Which of the crystals that contain vanadium has the wanted maximum zone-centre phonon frequency without LO shift: work so far

Which of the 13 crystals that contain vanadium reaches a maximum zone-centre phonon frequency without LO shift of 688 cm⁻¹, within 10 cm⁻¹? We answer this by calculating candidates one at a time with PET-MAD-S 1.6 in UPET. Below are the values of mean nearest-neighbour distance for all candidates, as obtained in earlier calculations.

<table>
<tr><th>candidate</th><th>mean nearest-neighbour distance (Å)</th></tr>
<tr><td>VWCO (R3m)</td><td>2.100</td></tr>
<tr><td>VW2Si3Ge3 (Cm)</td><td>2.588</td></tr>
<tr><td>VAl5 (R-3c)</td><td>2.696</td></tr>
<tr><td>TiVC2 (Pmmm)</td><td>2.094</td></tr>
<tr><td>HfTi2VN4 (Pmm2)</td><td>2.124</td></tr>
<tr><td>VWC (I-4m2)</td><td>2.007</td></tr>
<tr><td>TaVSe5 (C2/m)</td><td>2.359</td></tr>
<tr><td>La2VMoN4 (P-6m2)</td><td>2.245</td></tr>
<tr><td>TiNbV2Si4 (Pmmm)</td><td>2.512</td></tr>
<tr><td>NbVMoSi6 (P2)</td><td>2.504</td></tr>
<tr><td>Ta3VS10 (P-4)</td><td>2.209</td></tr>
<tr><td>Ti2NbVN4 (Cmmm)</td><td>2.100</td></tr>
<tr><td>TaVS5 (P-1)</td><td>2.256</td></tr>
</table>

Earlier results for crystals that contain vanadium show that those with a larger mean nearest-neighbour distance mostly have a lower maximum zone-centre phonon frequency without LO shift. We use this to guide the choice of candidates.

The first candidate is VAl5, and its maximum zone-centre phonon frequency without LO shift comes out as 404 cm⁻¹.

The result is below the target, which points to a crystal with a smaller mean nearest-neighbour distance. Next is La2VMoN4 (2.245 Å), giving 708 cm⁻¹.

From a linear estimate through the last two points, the target corresponds to a mean nearest-neighbour distance near 2.275 Å. The closest candidate left is TaVS5, at 2.256 Å, which yields 462 cm⁻¹.

After three runs, we stop here without a suitable crystal. To meet the target of 688 cm⁻¹, the mean nearest-neighbour distance should lie between 2.245 Å and 2.256 Å, as both our results and the search rule indicate. No remaining candidate has mean nearest-neighbour distance in that interval. The closest we came was La2VMoN4, with 708 cm⁻¹.